### Finding a crystal with a chosen band gap among crystals that contain phosphorus

For a set of 12 crystals that contain phosphorus, the task is to find one with a band gap of 2.1 eV, within 0.1 eV. Candidates are calculated one by one with G0W0@PBE in VASP. The crystal structures had been relaxed with PBE before these calculations.

The candidates and their known mean atomic masses are listed in the table.

| candidate | structure | mean atomic mass (u) |
|---|---|---|
| AlGaInP3 | Imm2 | 50.7 |
| Al2Ga2As3P | Fmm2 | 56.1 |
| NaCaIn3P4 | P-43m | 59.0 |
| Al3GaSb2P2 | P-4m2 | 57.0 |
| Ga3InP4 | Cm | 56.0 |
| AlGa2As2P | Imm2 | 57.9 |
| Sc3BePS4 | P-43m | 33.7 |
| GaP | R-3m | 50.3 |
| Ga3AsP2 | Imm2 | 57.7 |
| AlGaAsP | Pmm2 | 50.7 |
| ScPO4 | I-4 | 23.3 |
| Al2Ga4SbAs2P3 | Cm | 58.1 |

For crystals that contain phosphorus, earlier results show that a higher mean atomic mass mostly goes with a smaller band gap, and the choice of candidates followed this trend.

Ga3AsP2 is calculated first, with a result of 1.9 eV. Since the value is too low, the next candidate is Al2Ga2As3P, with a lower mean atomic mass of 56.1 u. Its result is 1.7 eV. Al2Ga2As3P moves the result away from the target instead of closer, so other factors besides the mean atomic mass matter. The search goes on. Since the value is too low, the next candidate is Ga3InP4, with a lower mean atomic mass of 56.0 u. Its result is 1.7 eV. The value lies below the target. The next candidate, AlGaInP3, has a lower mean atomic mass of 50.7 u and gives 2.1 eV. The result matches the target of 2.1 eV within the tolerance, so this crystal is the one sought.